## Finding the pressure that gave Al2Cu (I4/mcm) a set volume per atom

Task: find the pressure at which the volume per atom of Al2Cu (I4/mcm) reached 14.0 Å³, within 0.1 Å³. Calculations were run with PBEsol in SIESTA. Only the settings 0, 2.5, 5 and 7.5 GPa were available for runs.

Started at 0 GPa. Result: 14.6 Å³. Result too high. Because pressure lowers the volume per atom, the search moved to 5 GPa, which returned 14.0 Å³. The result lay within the tolerance, so the search stopped there.